For WMo (Cmmm), the aim is a density of 14.676 g/cm³ within 0.030 g/cm³. The biaxial strain in the (001) plane is varied, and each setting is calculated with LAK in VASP. The calculations are restricted to the following settings: -3.6, -2.4, -1.2 and 0 %.

The initial setting is 0 %, and it gives 14.305 g/cm³. Because stretching a crystal usually lowers its density, a result that is too low tells us which side of the range to try next. We therefore choose -2.4 % and obtain 14.692 g/cm³. This lies within the tolerance, which completes the search.